## Adjusting the share of S replaced by Te to reach a target mean nearest-neighbour distance in CuInS2 (I-42d)

We look for the share of S replaced by Te at which CuInS2 (I-42d) has a mean nearest-neighbour distance of 2.3542 Å. A result within 0.0100 Å of this counts as a match. All runs use r2SCAN in VASP 6.6.1. It helps to know from the start that runs are possible only at 0, 25, 50, 75 and 100 % and at no setting in between.

To start, we run the calculation at 75 %. It gives 2.4693 Å. The value is above the target. With only one result, we do not yet know which direction lowers it, so we try 25 % next and get 2.3937 Å.

We moved in the right direction, but not far enough. So we go on to 0 % and get 2.3556 Å. We have reached 2.3542 Å within the tolerance, and the search ends here.